The aim is to find the pressure at which Fe6TeSe5 (R32) has a maximum atomic spin moment of 3.087 μB, to within 0.006 μB. Runs are made with r2SCAN in VASP 6.6.1. The calculations are limited to 0, 2, 4 and 8 GPa, and no other settings are possible.

A first calculation at 0 GPa gives 3.209 μB. Next run: 2 GPa, which gives 3.177 μB. It was chosen because the first run used a setting at one end of the range and gave too high a value, so all remaining candidates lie on one side. A linear estimate through the two latest runs points to about 7.6 GPa. Taking the nearest setting, 8 GPa, we obtain 3.086 μB. The result falls within the tolerance. No further runs are needed.

All runs from this search are collected below in the order they were carried out.

| pressure (GPa) | max. spin moment of an atom (μB) |
|---|---|
| 0 | 3.209 |
| 2 | 3.177 |
| 8 | 3.086 |